MnCO3 (R-3c), density. Want 3.70 g/cm³, within 0.01 g/cm³. Will scan biaxial strain in the (0001) plane. PBE calculations in VASP. Settings are limited to -3, -2, -1 and 0 %. Other values cannot be run.

Started at 0 %. Result: 3.63 g/cm³.

Value too low at this point. Stretching a crystal usually lowers its density, so we try -1 % next. The run gives 3.67 g/cm³.

A line through the last two points hits the target near -1.8 %. Closest option is -2 %. Got 3.70 g/cm³.

The result is within the tolerance. The search is finished after three runs.